# A search of crystals that contain aluminium by formation energy

Which of 13 crystals that contain aluminium has a formation energy of −0.28 eV/atom, within 0.06 eV/atom? To find out, I calculated the formation energy for one candidate at a time. I used r2SCAN in VASP. Earlier calculations give the mean nearest-neighbour distance for every candidate. We collect them in the following table.

| candidate | structure | mean nearest-neighbour distance (Å) |
|---|---|---|
| Al3Sb2P | Cm | 2.500 |
| AlGaB2N4 | P3m1 | 1.648 |
| Ti2Al3C4 | P6_3/mmc | 2.040 |
| AlSb | Cmcm | 2.744 |
| LiAl3 | P6_3/mmc | 2.814 |
| TiAlN2 | R-3m | 2.050 |
| Al4InSb4P | I-4 | 2.554 |
| Al2In3P5 | R3m | 2.448 |
| Al3GaP4 | Cc | 2.367 |
| CaTiAl2O6 | P4/mmm | 1.946 |
| Al3NiAg | P3m1 | 2.473 |
| AlB2 | P6/mmm | 1.944 |
| AlCdCuHgSe4 | I-4 | 2.474 |

Among crystals that contain aluminium, a larger mean nearest-neighbour distance mostly goes with a higher formation energy. This is known from earlier results. It helps us choose the next candidate.

First, Al3Sb2P is calculated. The result is −0.37 eV/atom.

This is too low. The next choice is Al4InSb4P, which has a larger mean nearest-neighbour distance of 2.554 Å. Its result is −0.32 eV/atom.

This crystal meets the target. No further candidates need to be checked.